Calculations with GLLB-SC in GPAW 26.7.0 are used to find, among 12 crystals that contain arsenic, one whose band gap equals 1.00 eV within 0.06 eV. One candidate is calculated at a time. All calculations start from structures previously relaxed with HSE06. The following table gives the known mean atomic mass for all candidates.

```
candidate     structure  mean atomic mass (u)
Mg2SiSnAs4          I-4                 61.89
CdSiSbAs     I2_12_12_1                 84.29
ZnSiAs2           I-42d                 60.83
MgSiAs2           I-42d                 50.56
B8SbAsP6           Amm2                 29.31
CdSiAs2           I-42d                 72.58
ZnSnAsP      I2_12_12_1                 72.50
Cd2Si2SbAs3          C2                 78.44
GaInAsP            Pmm2                 72.61
MgGeSbAs     I2_12_12_1                 73.40
KMg4As2P         P4/mmm                 39.64
AlInAs2            P3m1                 72.91
```

Among crystals that contain arsenic, a higher mean atomic mass has mostly gone with a smaller band gap in earlier results, and the search uses this as a guide. The first candidate is CdSiSbAs, with a band gap of 0.60 eV. Since the result is below target, MgGeSbAs is chosen for its lower mean atomic mass of 73.40 u. It gives 1.02 eV. With this result the target of 1.00 eV is met within the tolerance, and this crystal is therefore the answer.